Here's a search for the pressure at which Li2Be2TeC (P4mm) has a volume per atom of 10.94 Å³ (tolerance 0.10 Å³). All runs are PBE, done in Quantum ESPRESSO. Only 0, 5, 10, 15 and 20 GPa are available as settings for the runs, so intermediate values can't be checked directly.

The first setting tried is 0 GPa, which gives 13.12 Å³. As the value is too high and pressure lowers the volume per atom, the search shifts to 5 GPa. That run gave 12.09 Å³. Drawing a straight line through the last two results puts the target at roughly 10.6 GPa. The closest available setting, 10 GPa, gives 11.44 Å³. A straight line through the last two runs hits the target at about 13.8 GPa. The nearest setting available is 15 GPa, which gives 10.93 Å³. That sits within the tolerance of the target, so no further runs are needed. Total: four runs.